The target is a mean nearest-neighbour distance of 2.7094 Å, with a tolerance of 0.0300 Å. We compute candidates from 9 crystals of space group Immm that contain molybdenum one after the other, using PET-OMAD-S in UPET. We start from the mean atomic mass, which is known for all candidates:

```
candidate   mean atomic mass (u)
WMo3Si8                       58
AlMo3                         79
Pt2Mo                        162
W2MoSi6                       70
MoB4                          28
NbMo3SiC3                     56
NbMoB4                        39
La3Mo2N3O4                    60
W3Mo                         162
```

For crystals of space group Immm that contain molybdenum, earlier results link a higher mean atomic mass with a larger mean nearest-neighbour distance in most cases. The next choice relies on this. Candidate one is W2MoSi6, which yields 2.5920 Å. To raise the result, we pick AlMo3, whose mean atomic mass is higher at 79 u. The calculation gives 2.6442 Å. Too low. Next comes Pt2Mo, with a higher mean atomic mass of 162 u. We obtain 2.7153 Å. For Pt2Mo the value is 2.7153 Å, close enough to 2.7094 Å. The search takes three runs.